Searching crystals of four elements for a target shear modulus

Target: a shear modulus of 18.6 GPa, tolerance 0.6 GPa, among 11 crystals of four elements. The calculations use Stillinger-Weber in LAMMPS and treat one candidate at a time.

Earlier calculations give the mean nearest-neighbour distance of each candidate:

| candidate | mean nearest-neighbour distance (Å) |
|---|---|
| Cd4Hg2Te3Se3 (P3m1) | 2.6748 |
| Zn6CdTe4Se3 (R3m) | 2.5466 |
| Zn10TeSe3S6 (P1) | 2.3902 |
| Cd5HgSe2S4 (P3m1) | 2.5397 |
| ZnCd3Te2Se2 (Cmm2) | 2.5962 |
| Zn3Cd2Te4Se (Imm2) | 2.6461 |
| Zn4TeSe2S (I-4) | 2.4364 |
| Zn4Cd3Se3S4 (R3m) | 2.4253 |
| Hg8Te4Se3S (P3m1) | 2.6463 |
| Zn3CdHg2Te6 (Cm) | 2.6892 |
| ZnCd4Te4Se (I-4m2) | 2.7110 |

For crystals of four elements, earlier results link a larger mean nearest-neighbour distance to a lower shear modulus in most cases. The search uses this to pick candidates. The first calculation treats Zn6CdTe4Se3 and yields 25.5 GPa. The value is too high. Next comes Zn3Cd2Te4Se, with a larger mean nearest-neighbour distance of 2.6461 Å, and it gives 21.8 GPa. That is too high, so the next candidate has a larger mean nearest-neighbour distance: Zn3CdHg2Te6, at 2.6892 Å. It gives 18.7 GPa. The result matches the target of 18.6 GPa within the tolerance. This is the crystal the search looks for.